### Finding the strain along [001] under uniaxial stress that gives Sr2TiO4 (I4/mmm) a chosen mean nearest-neighbour distance

For Sr2TiO4 (I4/mmm), we search for the strain along [001] under uniaxial stress that brings the mean nearest-neighbour distance to 2.0905 Å, allowing a deviation of 0.0007 Å. All runs use PBEsol in VASP 6.6.1. Only the following settings are available for runs: -1.5, -1, -0.5 and 0 %.

At 0 %, the starting point, the result is 2.0999 Å.

Because stretching a crystal usually moves its atoms apart, a result that is too high points toward −1 %. Running at −1 %, we obtain 2.0906 Å.

We have reached the target of 2.0905 Å within the tolerance, which ends the search.